At which strain along [001] under uniaxial stress does the minimum direct gap of YGaIn2N4 (Pm) come to 0.70 eV, within 0.01 eV? We determine this with PBEsol in VASP. Calculations are possible at -2, -1, 0, +1 and +2 % and at no intermediate or further settings.

The search begins at −2 %, where the result is 0.80 eV. A first result above the target at the outermost setting leaves only one direction open. The search therefore turns to 0 % and finds 0.74 eV.

A straight line through the two latest results crosses the target near +1.3 %. We therefore calculate at +1 %, the nearest setting, and get 0.70 eV. This is close enough to the target of 0.70 eV, which ends the search after three runs.